Among 9 crystals of space group P-4m2, which one has an effective hole mass equal to 0.32 mₑ, to within 0.05 mₑ? We answer this by calculating the effective hole mass of candidates in turn, using MS2 in GPAW.

We begin with the band gap of each candidate, known from previous calculations and set out below.

```
candidate	band gap (eV)
HfSnO4	2.20
InBP2	0.58
ScAlN2	2.35
SiGeSn2	0.37
ScInN2	1.31
GaAlN2	2.88
AlInP2	1.88
GaBP2	0.75
CuAgCl2	0.39
```

For crystals of space group P-4m2, earlier results indicate that the effective hole mass is mostly larger where the band gap is larger. We let this steer the search. The search opens with ScAlN2, which gives 1.98 mₑ. To bring the value down, we move to SiGeSn2, whose band gap of 0.37 eV is smaller. Its result is 0.07 mₑ. Drawing a straight line through the two most recent results, we expect the target near a band gap of 0.63 eV. The closest remaining candidate is InBP2, at 0.58 eV, which yields 0.26 mₑ. A straight line through the last two results puts the target at a band gap of about 0.65 eV. Of the candidates left, GaBP2 (0.75 eV) comes nearest, and it gives 0.28 mₑ. With this result we have found the crystal sought, and the search ends.